Task: find the pressure at which the lattice parameter c of NiPtSi2 (Pmc2_1) reaches 5.30 Å within 0.01 Å, using PET-OMAD-S calculations in UPET 0.3.1. Only the settings 0, 5, 10 and 15 GPa are available for runs.

First, at 0 GPa, the result is 5.34 Å.

Pressure usually shortens the lattice parameters. With the value too high, the search moves to 10 GPa, which gives 5.25 Å.

Drawing a straight line through the last two results gives roughly 4.4 GPa. The closest setting, 5 GPa, yields 5.30 Å.

This lies within the tolerance. Done after three runs.